To identify which of 10 crystals that contain titanium has a density of states near the Fermi level of 0.390 states/eV per atom within 0.020 states/eV per atom, we calculate the candidates one at a time with LDA in ABINIT. The structures come from a prior relaxation with PBEsol. For every candidate, the mean atomic mass is already known and appears in the following table.

| candidate | structure | mean atomic mass (u) |
|---|---|---|
| Ti3AlC | Pm-3m | 36.5 |
| Ti4C3 | R3m | 32.5 |
| TiBi | NiAs type | 128.4 |
| Ti2NbCN2 | I4mm | 38.1 |
| HfTi3N2 | Amm2 | 58.4 |
| TiNbN2 | P4/mmm | 42.2 |
| Zr2TiNbSi4 | Pmm2 | 54.4 |
| TiNbCN | P3m1 | 41.7 |
| TiNbRu6 | P4/mmm | 93.4 |
| TiCu | P4/nmm | 55.7 |

Among crystals that contain titanium, a higher mean atomic mass mostly goes with a higher density of states near the Fermi level in earlier results. We use this trend to choose the next candidate.

We start with TiCu, whose density of states near the Fermi level comes out at 0.600 states/eV per atom. The value exceeds the target, and we choose Ti4C3, whose mean atomic mass is lower at 32.5 u. It gives 0.391 states/eV per atom. The result identifies this crystal as the one sought.